Find which of 11 films that contain indium has a band gap within 0.1 eV of 1.4 eV. Each candidate is calculated in turn, using PBEsol in Quantum ESPRESSO. Earlier calculations give the mean nearest-neighbour distance of each candidate, listed below.

| candidate | crystal structure | film | mean nearest-neighbour distance (Å) |
|---|---|---|---|
| Al2InSbAs2(100) | Imm2 | 4.2 Å | 2.48 |
| GaInSbN(11-20) | R3m | 3.9 Å | 2.09 |
| AlGaInN3(001) | P2_1 | 9.8 Å | 1.90 |
| Al2GaInO6(10-10) | P-3m1 | 11.0 Å | 1.89 |
| Al2GaInN4(010) | Cm | 6.4 Å | 1.87 |
| InAlN2(110) | P4/mmm | 4.4 Å | 2.06 |
| LaIn3(111) | Cu3Au type | 8.1 Å | 3.20 |
| Ga3In2P5(11-20) | R3m | 5.9 Å | 2.39 |
| Al3InN4(010) | Cm | 4.8 Å | 1.86 |
| In2Ag(101) | I4/mcm | 8.7 Å | 2.85 |
| ScInO3(0001) | R-3 | 19.2 Å | 2.06 |

Earlier results suggest that, for films that contain indium, a larger mean nearest-neighbour distance usually comes with a smaller band gap, so we choose accordingly.

1. The first candidate is ScInO3(0001). Its band gap comes out at 3.0 eV.
2. Too high, so In2Ag(101) is tried next, with its larger mean nearest-neighbour distance of 2.85 Å. Result: 0.0 eV.
3. The linear estimate for the mean nearest-neighbour distance is about 2.48 Å. The nearest candidate left is Al2InSbAs2(100) (2.48 Å), giving 1.4 eV.

Result: Al2InSbAs2(100) gives 1.4 eV, which meets the target. Three runs were needed in all.